In this part we want to find the biaxial strain in the (0001) plane at which the mean nearest-neighbour distance of Co6Pd (P-3m1) reaches 2.470 Å, within 0.001 Å. To answer this we ran calculations with PET-OMat-S in UPET 0.3.1. Only the settings -1.5, -0.75, 0, +0.75 and +1.5 % were possible for the runs.

The run at 0 % comes out at 2.465 Å.
Our current value is too low. From physics we expect that stretching a crystal usually moves its atoms apart. Following that, we chose +0.75 %, and it gave 2.468 Å.
A straight line through the last two runs reaches the target at about +1.25 %. The nearest setting we can use is +1.5 %, and it gives 2.470 Å.
This meets the target of 2.470 Å within the tolerance, which ends the search.